The aim is to find which of 9 crystals of space group P3m1 has a band gap of 2.1 eV, to within 0.1 eV. The band gap is calculated for one candidate at a time with revPBE+SOC in GPAW. Before these calculations, the structures had been relaxed using PBEsol. The candidates are listed below with their mean atomic mass, which is already known.

```
candidate,mean atomic mass (u)
InBSb2,92.3
Mg2Zn2SeS3,44.3
YScGaN3,40.9
In4SbAs2P,95.2
Ag2ICl,94.5
Ga4SbAs2P,72.7
Cu2ICl,72.4
Al4SbAs2P,51.3
Li2ICl,44.1
```

Earlier results for crystals of space group P3m1 show that those with a higher mean atomic mass mostly have a smaller band gap, which guides the choice of candidate.

In4SbAs2P is tried first and gives 0.0 eV. Since this lies below the target, the next candidate is Mg2Zn2SeS3, with a lower mean atomic mass of 44.3 u. It gives 2.1 eV. The search is complete after two runs, as this is the crystal sought.